### A search among crystals that contain silicon for a crystal with a given effective electron mass

The question is which of 11 crystals that contain silicon has an effective electron mass of 0.228 mₑ, within 0.020 mₑ. We calculate the effective electron mass for one candidate at a time, with PBEsol in GPAW. We begin from values obtained in earlier calculations. The band gap of each candidate is shown below.

```
candidate	band gap (eV)
HfSi4PbN8 (R3m)	0.361
Si9GePb2C12 (P3m1)	1.762
ZnAu2SiS4 (I-4)	0.596
SiSnPb2O6 (R-3)	1.426
Si2PN3 (P2_1)	1.824
SiSn3Se4S4 (P1)	1.543
Mg2SiO4 (P-3m1)	4.650
ZrSi2GeN4O2 (P1)	3.305
Si3SnC4 (Amm2)	0.776
Ti4PdPt3Si3Sn (R3m)	0.828
Si2CSO (Cc)	2.644
```

Earlier results for crystals that contain silicon show that those with a larger band gap mostly have a larger effective electron mass. This guides the choice of the next candidate. The first candidate is Mg2SiO4. Its effective electron mass comes out as 0.400 mₑ. That is too high, so a crystal with a smaller band gap is next: ZrSi2GeN4O2, with a band gap of 3.305 eV. It gives 1.381 mₑ. ZrSi2GeN4O2 does not follow the rule of thumb: its result lies further from the target. This shows that the band gap is not all that matters. The search continues. Since we are above the target, we move to a smaller band gap. HfSi4PbN8, at 0.361 eV, gives 0.236 mₑ. This crystal is therefore the one we were looking for, and the search ends after three runs.